Finding the strain along [001] under uniaxial stress that gives W5Mo2C7 (Cm) a chosen density

The target is a density of 13.508 g/cm³ for W5Mo2C7 (Cm). A deviation of up to 0.010 g/cm³ is acceptable. We change the strain along [001] under uniaxial stress and calculate with PET-OMAD-S in UPET 0.3.1. Only the following settings can be chosen for a run: 0, +1.2, +2.4 and +3.6 %.

Our starting point is 0 %. There the calculation gives 13.794 g/cm³. The current value is too high. Here the physics helps, since stretching a crystal usually lowers its density. The next setting is therefore +1.2 %. It gives 13.703 g/cm³. A linear estimate from the last two runs points to about +3.8 %. We cannot use that exact value. The closest setting is +3.6 %, and it gives 13.514 g/cm³. This result is within the tolerance. No more runs are needed.